Among 14 crystals of space group P6_3/mmc, one with a density of 4.5 g/cm³, within 0.4 g/cm³, is sought. The density is calculated for one candidate at a time at the r2SCAN level with VASP. The candidates are listed below together with their known mean atomic masses.

| candidate | mean atomic mass (u) |
|---|---|
| SnO | 67.4 |
| I | 126.9 |
| Mo | 96.0 |
| MoTe2 | 117.0 |
| H | 1.0 |
| K | 39.1 |
| NaF | 21.0 |
| Br | 79.9 |
| Hf2O | 124.3 |
| Zr3Si | 75.4 |
| BeS | 20.5 |
| BeTe | 68.3 |
| CsTi3 | 69.1 |
| Sc | 45.0 |

Among crystals of space group P6_3/mmc, a higher density has mostly been found together with a higher mean atomic mass in earlier work. The selection is guided accordingly.

The search begins with K, for which a density of 0.8 g/cm³ is calculated. The value falls short of the target, so a candidate with a higher mean atomic mass is chosen. For Br (79.9 u), 4.7 g/cm³ is obtained. The target of 4.5 g/cm³ is thus met by this crystal, and no further candidates were examined.